Among 10 crystals that contain yttrium, we look for one with an elastic constant C12 within 3.00 GPa of 78.77 GPa. Calculations with MACE-MPA-0 in MACE are run for one candidate at a time.

For each candidate the formation energy is already known from earlier calculations:

<table>
<tr><th>candidate</th><th>structure</th><th>formation energy (eV/atom)</th></tr>
<tr><td>GdY3Ni4Sb4</td><td>P-43m</td><td>-0.902</td></tr>
<tr><td>Y3InN</td><td>Pm-3m</td><td>-1.043</td></tr>
<tr><td>Y3MgO</td><td>Pm-3m</td><td>-1.259</td></tr>
<tr><td>SmY</td><td>NiAs type</td><td>-0.008</td></tr>
<tr><td>YScGa2O6</td><td>R3</td><td>-2.765</td></tr>
<tr><td>YScAs2</td><td>P4/mmm</td><td>-1.421</td></tr>
<tr><td>YZnAlPd</td><td>F-43m</td><td>-0.615</td></tr>
<tr><td>YScIn2N4</td><td>R3m</td><td>-0.748</td></tr>
<tr><td>YInO3</td><td>R32</td><td>-2.672</td></tr>
<tr><td>Y2ScGaN4</td><td>R-3m</td><td>-1.304</td></tr>
</table>

Among crystals that contain yttrium, a higher formation energy mostly goes with a lower elastic constant C12, according to earlier results. We use this to choose the next candidate.

The first candidate is YScIn2N4, with an elastic constant C12 of 98.29 GPa. The value exceeds the target, which points to a crystal with a higher formation energy. SmY has -0.008 eV/atom, and its calculation gives 25.08 GPa. A straight line through the last two results puts the target at a formation energy of about -0.551 eV/atom. Among the remaining candidates, YZnAlPd comes nearest, with -0.615 eV/atom, and gives 79.06 GPa. Its value matches the target of 78.77 GPa within the tolerance, and the search stops after three runs.